For Sc3InN4 (P4/mmm), the thickness of a film with (110) faces is varied until the ionisation energy comes to 3.91 eV within 0.01 eV. Method: r2SCAN+D3(BJ)-ATM, program: the unnamed code. Runs are possible only at the following settings: 4.6, 6.8, 9.1 and 11.4 Å.

A first run at 9.1 Å gives 4.03 eV.

Result too high. A second setting, 6.8 Å, is tested to fix the direction. It gives 4.02 eV.

The value moved toward the target without reaching it. At 4.6 Å, further along, 3.91 eV is obtained.

This falls within the tolerance, so no further settings were tried.